### Crystals that contain palladium screened for a target elastic constant C11

Which of 13 crystals that contain palladium has an elastic constant C11 of 131 GPa, within 10 GPa? To answer this, the elastic constant C11 was calculated for one candidate at a time with MACE-MPA-0 in MACE 0.3.16. Earlier calculations provide the formation energy of each candidate, as given in the table below.

| candidate | formation energy (eV/atom) |
|---|---|
| Eu3In4Pd4 (I-43m) | -0.5996 |
| Co3Pd (P-6m2) | 0.0754 |
| Ba2PdPbO4 (I4/mmm) | -1.7543 |
| Li4AlAgPd2 (R-3m) | -0.3630 |
| PdIr (P4/mmm) | 0.1958 |
| Pd4Mo (I4/m) | -0.0905 |
| CaGa2CdPd (P4/nmm) | -0.5263 |
| NiPdBi2 (P-3m1) | -0.1825 |
| Co6PdPtSi8 (R3) | -0.5156 |
| Pd2SiGe (Pmm2) | -0.4251 |
| Ta3Pd (Pm-3n) | -0.1553 |
| Co3Ni4Pd8Pt (R3m) | 0.0630 |
| Co3Ag5PdSn3 (P3m1) | 0.1016 |

Earlier results for crystals that contain palladium show that those with a higher formation energy mostly have a higher elastic constant C11. This trend guided the choice of candidates.

To begin, Pd4Mo is taken, giving an elastic constant C11 of 276 GPa.

Too high. A crystal with a lower formation energy is chosen, Eu3In4Pd4 (-0.5996 eV/atom), and gives 76 GPa.

From a straight line through the two most recent results, the target corresponds to a formation energy of roughly -0.4596 eV/atom. The nearest remaining candidate, Pd2SiGe (-0.4251 eV/atom), gives 137 GPa.

Because this result lies within the tolerance, this crystal is the one sought, identified after three runs.